At which biaxial strain in the (0001) plane does Al4NiPt3 (R3) reach an in-plane stress of -7.757 GPa, to within 0.700 GPa? This is settled by MACE-MPA-0 calculations run in MACE 0.3.16. Of all possible settings, only -2.4, -1.2, +1.2 and +2.4 % can be used in a run.

Starting point +2.4 % yields 6.513 GPa.

Current result is too high, and more stretching needs more tensile stress. That points to +1.2 %, which comes out at 3.465 GPa.

Fitting a straight line to the last pair of runs points to about -3.2 %. At -2.4 %, the nearest setting on offer, the result is -8.088 GPa.

Close enough to -7.757 GPa. Done after three runs.

For reference, here are the runs above in the sequence they were carried out.

```
strain (%)	in-plane stress (GPa)
2.4	6.513
1.2	3.465
-2.4	-8.088
```